Sought is the share of O replaced by S at which LuYO3 (R32) has a formation energy of -2.40 eV/atom, within 0.07 eV/atom. Calculations with r2SCAN in GPAW are used. Runs are restricted to 0, 16.7, 50, 83.3 and 100 %, and no other settings can be used.

At 16.7 %, a value of -3.50 eV/atom is obtained. The value is too low. To find which way to go, a run at 83.3 % is made, giving -2.56 eV/atom. From a straight line through the last two results, the target is expected at about 95 %. The run at 100 %, the nearest possible, gives -2.39 eV/atom. This result lies within the tolerance of the target value, so no further runs were made.